### Tuning the density of Li3BiS3 (R3c) by pressure

At what pressure does Li3BiS3 (R3c) have a density of 4.781 g/cm³, to within 0.080 g/cm³? I find out with calculations in the unnamed plane-wave code, using r2SCAN. I can only run calculations at the following settings: 0, 5, 10, 15 and 20 GPa.

The first run, at 5 GPa, gives 4.403 g/cm³.
So far the result is too low. It is known that pressure raises the density. This points me to 10 GPa, and that run gives 4.822 g/cm³.
The result falls inside the tolerance, and I stop the search at this point.
Interpolation between the runs puts exactly 4.781 g/cm³ at about 9.51 GPa.